I search for the biaxial strain in the (001) plane that gives ScH2 (fluorite) a density of 2.782 g/cm³ (tolerance 0.006 g/cm³), calculating with r2SCAN in GPAW 26.7.0. Runs are possible at 0, +1, +2 and +3 % only, so I have to work with those points.

First run at 0 %: 2.897 g/cm³.

Stretching a crystal usually lowers its density. With the current value too high, that points me to +2 %, and the run there gives 2.821 g/cm³.

Taking the last two points as a straight line puts the target at roughly +3.0 %, so I go to +3 %, the nearest setting. It gives 2.786 g/cm³.

Close enough to 2.782 g/cm³. I stop the search after three runs.

Below is each run from the steps above, kept in the order I carried them out.

| strain (%) | density (g/cm³) |
|---|---|
| 0 | 2.897 |
| 2 | 2.821 |
| 3 | 2.786 |